Screening films that contain phosphorus for a target value of electron affinity

We seek, among 12 films that contain phosphorus, a crystal with an electron affinity of 4.6 eV to within 0.1 eV. Each candidate is calculated in turn with PBE+D3, using SIESTA. The geometries on which these values rest were obtained earlier by relaxation with PBE. As a starting point, the following table lists the band gap for each candidate, as known from earlier calculations.

| candidate | crystal structure | film | band gap (eV) |
|---|---|---|---|
| AlIn4P5(100) | Imm2 | 4.1 Å | 1.98 |
| ZnGeP2(110) | I-42d | 3.9 Å | 1.34 |
| GaIn2P3(100) | I-4m2 | 6.1 Å | 0.54 |
| Al2AsP(11-20) | P3m1 | 11.9 Å | 1.65 |
| Al2GaP3(100) | I-4m2 | 5.8 Å | 0.45 |
| Ga5As3P2(11-20) | R3m | 6.0 Å | 0.43 |
| GaInAsP(11-20) | P3m1 | 6.2 Å | 1.11 |
| AlIn4As4P(11-20) | R3m | 8.6 Å | 1.15 |
| Al3As2P(11-20) | P3m1 | 6.0 Å | 0.31 |
| AlGa4P5(100) | I-4 | 13.1 Å | 1.23 |
| GaAlP2(010) | Pmc2_1 | 13.4 Å | 1.41 |
| GaP(110) | zinc blende | 5.8 Å | 0.50 |

Earlier results for films that contain phosphorus show that those with a larger band gap mostly have a smaller electron affinity. This guides the choice among the candidates. The first candidate is GaAlP2(010), whose electron affinity comes out as 4.0 eV. To raise the result, a crystal with a smaller band gap is chosen, namely GaIn2P3(100) at 0.54 eV, and it yields 4.6 eV. The value lies within the tolerance, so this is the crystal the search was meant to find.